The volume per atom of Zr2HfCN2 (P3m1) depends on the biaxial strain in the (11-20) plane. Target: 11.96 Å³, tolerance 0.03 Å³. Each run is a PBE calculation in VASP 6.6.1. The calculations cover -3, -2, -1 and 0 %. No other settings are available.

At 0 %, the first calculation gives 12.30 Å³. The value so far is too high. Since stretching a crystal usually gives it more volume, the next setting is −2 %. It gives 11.96 Å³. This is within the tolerance. The search ends after two runs.